Looking for the biaxial strain in the (10-10) plane that gives YRu3Si2 (P6/mmm) a density of 7.97 g/cm³ (within 0.02 g/cm³). Using PET-MAD-S 1.6 in UPET 0.3.1. We can compute at -2, -1, 0, +1 and +2 % and at no other settings.

At 0 % the value is 7.82 g/cm³. The result is too low. From physics, stretching a crystal usually lowers its density. So the search goes to −2 %. It gives 7.98 g/cm³. Result at −2 % is 7.98 g/cm³. That meets 7.97 g/cm³. Stopping here. Between the runs, 7.97 g/cm³ is reached at about −1.87 % by interpolation.